## Band gap across crystals that contain cadmium

I used LDA in GPAW 26.7.0 to find which of 17 crystals that contain cadmium reaches a band gap of 0.74 eV. The tolerance was 0.06 eV, and each run covered one candidate.

I looked up the mean nearest-neighbour distance for each candidate in earlier calculations. The table below lists them.

```
candidate             mean nearest-neighbour distance (Å)
Cd3BN3 (P4/mmm)                                      1.87
CaCdPb (P-62m)                                       3.02
CdHgS2 (R-3m)                                        2.68
MgZnCd2Se4 (P3m1)                                    2.51
Ga2CdS4 (spinel)                                     2.45
Zn3CdSeS3 (P3m1)                                     2.34
YCdPb (half-Heusler)                                 2.96
Cd3HgTe4 (P-43m)                                     2.77
Zn2CdTe2Se (I-4m2)                                   2.55
CdSiAs2 (I-42d)                                      2.41
Mg6ZnCdSe8 (Cmmm)                                    2.68
ScAlCdPt (F-43m)                                     2.79
CdCO3 (R-3c)                                         1.48
CdHgTeSe (Pmm2)                                      2.66
Cd2Hg3PbSe3S3 (P31m)                                 2.55
Cd2TeSe (Cm)                                         2.65
CdPt (P4/mmm)                                        2.80
```

For crystals that contain cadmium, earlier results link the two properties in opposite directions. Those with a larger mean nearest-neighbour distance mostly have a smaller band gap. I picked candidates on that basis.

The first candidate is CdHgS2. Its band gap comes out as 0.00 eV. This falls short. Zn3CdSeS3 has a smaller mean nearest-neighbour distance, 2.34 Å, so I tried it next. It gives 0.72 eV. This is the one. The search among the crystals stops here.